### Search over share of Ga replaced by Al for a target band gap in GaN (wurtzite)

For GaN (wurtzite), the share of Ga replaced by Al was sought at which the band gap equalled 2.667 eV to within 0.070 eV. All runs used PBE in VASP. No runs could be made outside the settings 0, 33.3, 50, 83.3 and 100 %.

The search started at 50 %, which gave 2.869 eV. Too high. A further run at 83.3 % was made to establish the direction and returned 3.622 eV. A straight-line estimate through the last two results gave roughly 41 %. Rounded to the nearest available setting, 33.3 %, this yielded 2.507 eV. The search ended without a match. 33.3 % and 50 % were adjacent settings whose results bracketed 2.667 eV, yet both fell outside the tolerance. 33.3 % came closest at 2.507 eV, and a straight line between the two results reached the target at roughly 41 %.